The task is to find the biaxial strain in the (001) plane at which the strain normal to the plane of Zr2TiSiO8 (I-4m2) reaches 0.72 %, within 0.10 %. We answer it with PBE calculations in VASP 6.6.1. Here the available settings are -2, -1, +1 and +2 %, and results exist for no others.

A first calculation at -2 % yields 1.48 %.
The result up to now is too high. It is known that a crystal that is stretched in a plane usually gets thinner across it, so the setting should be changed in that sense, and we therefore try -1 %, obtaining 0.71 %.
The result agrees with 0.72 % to within the tolerance, and no further runs are needed.
By interpolation between the runs, the exact target of 0.72 % corresponds to about -1.01 %.